## Crystals that contain molybdenum with a prescribed bulk modulus

The question is which of 10 crystals that contain molybdenum has a bulk modulus of 57 GPa, within 1 GPa. The bulk modulus is calculated with PBE+D3(BJ) in VASP 6.6.1, one candidate at a time.

Earlier calculations supply the formation energy of the candidates, which the table below collects.

| candidate | formation energy (eV/atom) |
|---|---|
| WMoS2O2 (P-6m2) | -1.2950 |
| WMoTe4 (P-6m2) | -0.1683 |
| TaMoS4 (P-6m2) | -1.0709 |
| WMoS4 (P-6m2) | -0.9772 |
| WMo3S8 (Cm) | -0.9937 |
| MoTeSe (P-6m2) | -0.4482 |
| Mo2Te3Se (P3m1) | -0.3544 |
| WMoSe4 (P-6m2) | -0.6161 |
| MoAsF (R3m) | -0.8167 |
| WMoO4 (P-6m2) | -1.9018 |

Earlier results for crystals that contain molybdenum show that those with a higher formation energy mostly have a lower bulk modulus. The choice of candidate follows this rule. The search starts with WMoS4, which gives 64 GPa. Too high. Moving to a higher formation energy, the next candidate is MoAsF (-0.8167 eV/atom), which gives 56 GPa. The result meets the target of 57 GPa within the tolerance, so this is the crystal sought.